### Effective electron mass among crystals that contain strontium

Goal: an effective electron mass of 0.39 mₑ, within 0.02 mₑ. Candidates: 13 crystals that contain strontium. Method: PBEsol in FLEUR, one candidate per run. Relaxation of the structures was done earlier, with PBE. The table below gives the band gap for each candidate. The values come from earlier calculations.

| candidate | structure | band gap (eV) |
|---|---|---|
| SrMgZnN2 | P2/c | 1.00 |
| Sr2ZrHfO6 | I4/m | 3.77 |
| CsSrI3 | cubic perovskite | 3.50 |
| RbSrIBr2 | P4/mmm | 3.61 |
| SrMg2Bi2 | P-3m1 | 0.36 |
| BaSrCl2F2 | Imma | 5.51 |
| Sr4Sb2O | I4/mmm | 0.96 |
| SrHfO3 | Imma | 3.93 |
| SrCa2F6 | I4/mmm | 6.73 |
| BaSrF4 | P4/mmm | 6.31 |
| Sr2NF | R-3m | 1.36 |
| SrCdF4 | P4/mmm | 3.77 |
| SrMg2P2 | P-3m1 | 1.37 |

The rule for crystals that contain strontium is simple. A larger band gap mostly comes with a larger effective electron mass. So band gap guides the search.

The calculation for BaSrF4 comes first. It gives an effective electron mass of 0.53 mₑ. That is too high. So a crystal with a smaller band gap is next: SrHfO3, with 3.93 eV. It gives 0.58 mₑ. The rule of thumb did not hold for SrHfO3. Its result moved away from the target. The band gap is not all that counts. The search goes on. To bring the value down, the next choice has a smaller band gap: SrMg2P2, with 1.37 eV, giving 0.38 mₑ. This crystal fits. The search stops here.